Finding the biaxial strain in the (001) plane that gives Cs2InAgCl6 (Fm-3m) the wanted mean nearest-neighbour distance

To find out at which biaxial strain in the (001) plane the mean nearest-neighbour distance of Cs2InAgCl6 (Fm-3m) equals 2.7724 Å within 0.0010 Å, a series of PBEsol runs was made in the unnamed plane-wave code. Keep in mind that results exist only at 0, +1.5, +3 and +4.5 %.

The search begins at +3 %, with a result of 2.7591 Å. The target is higher than that, but one point isn't enough to know which way to go. A run at 0 % gives 2.7727 Å. This is close enough to the target of 2.7724 Å, and the search ends after two runs. For exactly 2.7724 Å, interpolation between the runs suggests about +0.07 %.